Using GLLB-SC in GPAW, we searched for the biaxial strain in the (0001) plane that brings the band gap of WMoTe4 (P-6m2) to 1.00 eV, with a tolerance of 0.01 eV. The geometries entering these calculations come from an earlier relaxation with rev-vdW-DF2. The set of settings we were able to run comprises -1.5, -1, -0.5 and 0 % and nothing else.

Our starting point was 0 %, where the calculation gave 1.09 eV.

After the first run, made at an extreme of the range, came out too high, the direction of the search was fixed, and the following run at -0.5 % produced 1.06 eV.

A straight line through the last two runs reaches the target at about -1.50 %. The nearest available setting is -1.5 %, and the run there gave 1.00 eV.

Since this is within the tolerance, the search was complete.